Finding a wanted mean nearest-neighbour distance among crystals of three elements

The search covers 14 crystals of three elements. The goal is a mean nearest-neighbour distance of 1.6989 Å within 0.0600 Å, calculated for each candidate in turn with PBE in VASP. You start from the known mean atomic masses of the candidates, listed below.

| candidate | structure | mean atomic mass (u) |
|---|---|---|
| NbMoSe4 | Cmmm | 84.12 |
| NaSbO3 | Pnma | 38.55 |
| AlNO4 | P6_3mc | 17.50 |
| GeCO4 | P4/nbm | 24.77 |
| AlH2F | P4/mmm | 12.00 |
| Mn2FePt | P4/mmm | 90.20 |
| HfSn3O8 | R-3m | 55.22 |
| Mg5Zn3S8 | R3m | 35.88 |
| Pb6Te5O | C2/m | 158.10 |
| PbSnS3 | R3m | 84.42 |
| V3Al3N8 | R-3m | 24.70 |
| In2Ge2O7 | C2/m | 44.26 |
| MoS3O12 | R-3 | 24.01 |
| LaNdBi2 | R-3m | 175.28 |

Past results for crystals of three elements guide the search. In these crystals a higher mean atomic mass mostly means a larger mean nearest-neighbour distance.

For PbSnS3, the first candidate, you obtain 2.6425 Å. The value is too high. Next is AlH2F, whose mean atomic mass of 12.00 u is lower, and the result is 1.7348 Å. The value is close enough to 1.6989 Å, so this crystal is the answer.